The task is to find, among 10 films with (10-10) faces, one whose surface energy is 2.214 J/m², within 0.090 J/m². I calculate candidates one by one with PBEsol in VASP. The table below lists the mean nearest-neighbour distance of each candidate from earlier calculations.

```
candidate,crystal structure,film,mean nearest-neighbour distance (Å)
FePd(10-10),NiAs type,4.6 Å,2.495
CoNiS2(10-10),P-3m1,8.7 Å,2.241
TiWN2(10-10),P-3m1,4.9 Å,2.038
HfNb2CN2(10-10),P-3m1,10.9 Å,2.101
RhPb(10-10),P6/mmm,8.2 Å,2.712
Zr2HfN3(10-10),P-3m1,8.3 Å,2.140
TaW6(10-10),R-3,3.4 Å,2.519
AuSn(10-10),NiAs type,11.3 Å,2.787
Al2Cu(10-10),P-3m1,12.3 Å,2.484
Sn3Te2Se(10-10),P-3m1,7.6 Å,2.878
```

I let earlier results for films with (10-10) faces guide the choice. In those, the surface energy is mostly lower where the mean nearest-neighbour distance is larger. I start with AuSn(10-10), which gives 0.718 J/m². The result falls short, so a crystal with a smaller mean nearest-neighbour distance comes next. For Al2Cu(10-10) (2.484 Å) I get 1.252 J/m². The value is too low. Next is CoNiS2(10-10), with a smaller mean nearest-neighbour distance of 2.241 Å, and it gives 0.678 J/m². Against the rule of thumb, CoNiS2(10-10) takes me further from the target. Clearly more than the mean nearest-neighbour distance matters. Since the result lies below the target, I pick TiWN2(10-10), whose mean nearest-neighbour distance is smaller at 2.038 Å. It gives 2.231 J/m². This meets the target 2.214 J/m² within the tolerance, and the search ends with this crystal.